Sought is the one among 10 crystals of three elements whose band gap equals 3.276 eV within 0.100 eV. Each candidate is calculated in turn with HSE06 using VASP. Geometries come from an earlier relaxation with PBE.

Below, each candidate appears with its known mean atomic mass.

```
candidate	structure	mean atomic mass (u)
BeSnAs2	R3m	69.39
Ba3PbO	Pm-3m	127.04
Al3InSb4	P-43m	85.35
Zn3Te2Se	P3m1	88.39
SnSiO4	C222_1	35.13
Si5Ge6Sn	P3m1	57.91
ZnCdSe2	P-4m2	83.93
SrTiO3	P4mm	36.70
NdHS	P4/nmm	59.10
TaNbSb2	Imm2	129.34
```

Since earlier results for crystals of three elements show a smaller band gap mostly where the mean atomic mass is higher, the candidates are chosen with this in mind. The search begins with Si5Ge6Sn, which gives 0.326 eV. With the value below the target, SnSiO4 is tried next for its lower mean atomic mass of 35.13 u. The result is 4.746 eV. The last two results, joined by a straight line, point to a mean atomic mass of about 42.71 u. Taking SrTiO3 (36.70 u), the closest remaining, gives 3.242 eV. With this crystal found, the search is complete after three runs.